This run series determines the biaxial strain in the (0001) plane at which the static permittivity of CaZnCdS3 (P3m1) reaches 9.14, within 0.04. Each run is a PBE calculation in VASP 6.6.1. Only the settings -2, -1, 0, +1 and +2 % are available for runs.

Run one uses 0 %. It yields 9.54. The target is lower than this result. A second point is needed to find the direction. At +1 %, the value is 9.90.

A linear estimate from the last two runs puts the target near -1.1 %. The closest setting that can be used is -1 %. It gives 9.26. The direction was right, but the step was too small. A run at -2 %, further along, follows. The result is 9.07. Between -2 % and -1 % there is no further setting to try. The target of 9.14 falls between their two results, but both miss the tolerance. The best available setting is -2 %, which gives 9.07. A linear estimate puts the target at roughly -1.6 %.